Density of Ga2NCl (P-6m2) as a function of pressure

We want to know the pressure at which Ga2NCl (P-6m2) has a density of 4.2 g/cm³, to within 0.1 g/cm³. The runs below were done with rev-vdW-DF2 in VASP 6.6.1. Keep in mind that runs exist for 0, 2, 4 and 8 GPa only.

The first run, at 0 GPa, gives 3.8 g/cm³.

At this point the result is too low. It is known that pressure raises the density. The search therefore continues with 2 GPa, and the value becomes 4.2 g/cm³. That is close enough to the target of 4.2 g/cm³, and the search ends after two runs.